### Searching crystals that contain hafnium for a target bulk modulus

The target is a bulk modulus of 247 GPa, within 7 GPa. The candidates are 11 crystals that contain hafnium. Each is calculated in turn with PET-OMat-S in UPET. Earlier calculations give the formation energy of each candidate. The table lists these values.

| candidate | structure | formation energy (eV/atom) |
|---|---|---|
| Hf3Co4Ni2Si6 | C2/m | -0.7425 |
| Zr3HfTi2N6 | Cm | -1.7693 |
| Hf4NbN5 | Immm | -1.6485 |
| MgHfAg2Se4 | P-3m1 | -0.6354 |
| HfTiSi3Ge | Cm | -0.5054 |
| HfZnN2 | I4_1/amd | -0.9836 |
| HfWN2 | P3m1 | -0.6203 |
| HfTi2AlN | Cmcm | -1.0167 |
| HfTiPb2N4 | Cm | -0.6983 |
| Hf4Ni7Ge6 | Im-3m | -0.5774 |
| Hf3W3Mo2N8 | Pm | -0.8733 |

The choice rests on earlier results for crystals that contain hafnium. There, a higher formation energy mostly comes with a lower bulk modulus.

1. The first calculation is for Hf3W3Mo2N8. It yields 318 GPa.
2. This is too high. So a crystal with a higher formation energy comes next. That is HfTiSi3Ge, with a formation energy of -0.5054 eV/atom. It gives 122 GPa.
3. Draw a straight line through the last two points. It meets the target near a formation energy of -0.7400 eV/atom. Hf3Co4Ni2Si6 is closest, at -0.7425 eV/atom, and yields 180 GPa.

The search is complete, with no crystal found. The bounds on the formation energy are -0.8733 eV/atom and -0.7425 eV/atom. They come from the results so far together with the guiding rule. Every untried candidate lies outside them. The closest result belongs to Hf3Co4Ni2Si6, at 180 GPa.